## Determination of the pressure that yields a prescribed lattice parameter a in Al2SeS (P-6m2)

Calculations with SevenNet-l3i5+D3(BJ) in SevenNet are used to find the pressure for which Al2SeS (P-6m2) attains a lattice parameter a of 3.60 Å, to within 0.01 Å. The settings considered here are restricted to 0, 1, 2 and 4 GPa.

An initial run is made at 1 GPa and results in 3.62 Å.

It is known that pressure usually shortens the lattice parameters. With the current value too high, the calculation was therefore repeated at 4 GPa, which yielded 3.57 Å.

A linear estimate from the last two runs places the target near 2.2 GPa. The closest setting available is 2 GPa, and it yields 3.60 Å.

This lies within the tolerance, and the search was concluded after three runs.